Calculations with MACE-MPA-0, performed in MACE 0.3.16, are used to determine the share of Ge replaced by Sn at which the lattice parameter c of ZnGeO3 (Ibam) equals 5.884 Å to within 0.010 Å. Within this study, a crystal can be evaluated at 0, 25, 50, 75 and 100 % only.

A first calculation is made at 75 % and returns 5.933 Å. The value is too high. Since one run alone does not indicate the direction, a further calculation is performed at 25 %. It yields 5.821 Å. A linear estimate from the two latest runs gives approximately 53 %. The nearest available setting is 50 %, where the result is 5.886 Å. The result at 50 %, 5.886 Å, is sufficiently close to 5.884 Å. In total, three runs were needed.